Which of 9 crystals of space group R-3m has a maximum zone-centre phonon frequency without LO shift of 158.8 cm⁻¹, within 20.0 cm⁻¹? I calculated the maximum zone-centre phonon frequency without LO shift with r2SCAN+rVV10 in VASP 6.6.1, one candidate at a time. For each candidate, the volume per atom is known from earlier calculations. Here are the values.

```
candidate	volume per atom (Å³)
HfNCl	16.78
NbO2	11.50
P2Se3	20.94
Sb2TeSe2	28.93
NiBr2	23.39
ScInN2	12.00
InS	26.44
Bi2S3	26.15
SnSb2Te4	32.69
```

For crystals of space group R-3m, earlier results show a clear tendency: a larger volume per atom mostly comes with a lower maximum zone-centre phonon frequency without LO shift. I let this guide the choice.

The first candidate is Bi2S3, and its maximum zone-centre phonon frequency without LO shift comes out as 269.3 cm⁻¹.

Since the value is too high, I chose Sb2TeSe2, with a volume per atom of 28.93 Å³, which is larger. The result is 196.2 cm⁻¹.

By a straight line through the last two points, the target should lie at a volume per atom near 30.35 Å³. I chose SnSb2Te4 (32.69 Å³) and got 168.9 cm⁻¹.

This is the crystal I was looking for, and the search ends after three runs.